Which of these 14 point defects in crystals that contain nitrogen has a defect formation energy of 3.037 eV, to within 0.400 eV? To find out, we calculate the defect formation energy for one candidate at a time, using PBEsol in VASP.

The following table gives one value per candidate: its outward shift of the neighbours, as found in earlier calculations.

```
candidate,crystal structure,defect,mean outward shift of neighbours (Å)
ScAlInN3,P3m1,"Al vacancy, cell of 23 atoms",0.1
Ga2AsN,R3m,"Ga vacancy (4-fold site), cell of 27 atoms",0.1
Si3Sn3N8,Pm,"Si-on-Sn antisite (site 2 of 3), cell of 28 atoms",-0.3
YScAl2N4,R-3m,"Sc vacancy, cell of 31 atoms",0.1
NaH2N,Fddd,"H vacancy, cell of 31 atoms",0.0
Ga5InN6,P3m1,"N vacancy (site 1 of 6), cell of 35 atoms",-0.1
Ge2SiN4,Cc,"Si-on-Ge antisite (site 2 of 2), cell of 28 atoms",-0.1
VMoN2,P-3m1,"Mo vacancy, cell of 35 atoms",0.0
Sc2AlGaN4,P3m1,"N vacancy (next to 1 Al and 3 Sc), cell of 31 atoms",0.0
ScInN2,R-3m,"In vacancy, cell of 27 atoms",0.1
Ta6CN2,P312,"Ta vacancy, cell of 26 atoms",0.0
AlGa2N3,Cmc2_1,"Ga-on-Al antisite, cell of 24 atoms",0.0
AlGa2AsN2,P3m1,"As vacancy, cell of 23 atoms",-0.3
Ta5NbN6,Pmm2,"N vacancy (site 3 of 4), cell of 23 atoms",0.0
```

Earlier results for point defects in crystals that contain nitrogen show that those with a larger outward shift of the neighbours mostly have a higher defect formation energy as well. We can use this to guide our choice among the candidates.

To begin, we calculate the Sc vacancy in YScAl2N4 and obtain a defect formation energy of 9.402 eV.

To bring the value down, a crystal with a smaller outward shift of the neighbours is needed. The N vacancy in Ga5InN6, with an outward shift of the neighbours of -0.1 Å, gives 3.142 eV.

This time the result is 3.142 eV for the N vacancy in Ga5InN6, and that meets the target. In total we needed two runs.